### Search among films with (110) faces for a target electron affinity

Among 9 films with (110) faces, I searched for one with an electron affinity within 0.07 eV of 3.67 eV, calculating the candidates one at a time with PBEsol in SIESTA. The table below lists the band gap of each candidate, taken from earlier calculations.

```
candidate      crystal structure                             film  band gap (eV)
Lu2Si2O7(110)               C2/m                           10.6 Å           4.15
ScCoTe(110)         half-Heusler                            8.4 Å           0.19
BAs(110)                       –          14 Å, As at the surface           0.34
KCl(110)               CsCl type                           15.9 Å           4.74
Sn2H(110)                      –  9 Å, H-capped, H at the surface           0.43
GaAgSe2(110)               I-42d                            8.6 Å           1.46
Ga3Sb2As(110)             Cmc2_1                            8.3 Å           1.17
AlAs(110)            zinc blende                            4.0 Å           1.93
GaBi(110)            zinc blende                            9.0 Å           0.15
```

I relied on a trend seen in earlier results for films with (110) faces: where the band gap is larger, the electron affinity mostly falls.

I started with GaBi(110), which gives 3.76 eV.

Too high, so I looked for a larger band gap and took BAs(110) (0.34 eV). The result is 4.79 eV.

The rule of thumb failed for BAs(110), whose result moved away from the target. The band gap is not the only factor, so I went on with the search. Since the result is too high, the next candidate has a larger band gap. I chose AlAs(110) (1.93 eV), which gives 3.66 eV.

So this is the crystal that the search was meant to find, reached after three runs.